The question here is which of 11 crystals of space group R-3 has an elastic constant C11 of 220 GPa, to within 10 GPa. I calculated the elastic constant C11 of the candidates one after another with r2SCAN, using the unnamed plane-wave code.

The following table gives the previously calculated formation energy for each candidate.

\begin{tabular}{lr}
\hline
candidate & formation energy (eV/atom) \\
\hline
MgGeO3 & -2.342 \\
LiNbO3 & -2.767 \\
MnCoF6 & -2.546 \\
AlCuC2O6 & -1.711 \\
CoPtF6 & -1.847 \\
CoPtCl6 & -0.714 \\
La2MnNiO6 & -2.843 \\
Lu3AlO6 & -3.714 \\
ScAlO3 & -3.523 \\
Li2NbSbO6 & -2.304 \\
CoPtBr6 & -0.519 \\
\hline
\end{tabular}

Among crystals of space group R-3, a higher formation energy has in earlier calculations mostly gone together with a lower elastic constant C11, and I relied on this to choose the next candidate.

The first candidate was CoPtF6, for which I obtained an elastic constant C11 of 69 GPa. This is too low, so I turned to a crystal with a lower formation energy: La2MnNiO6, whose formation energy is -2.843 eV/atom. It gave 279 GPa. A straight line through the last two results puts the target at a formation energy of about -2.563 eV/atom. Of the remaining candidates, MnCoF6 comes closest, at -2.546 eV/atom, and it gave 69 GPa. Drawing a straight line through the two most recent points, I expect the target at a formation energy of roughly -2.760 eV/atom. I therefore calculated LiNbO3, whose formation energy of -2.767 eV/atom is the closest left, and obtained 225 GPa. This matches the target of 220 GPa within the tolerance, so the search ended here after four runs.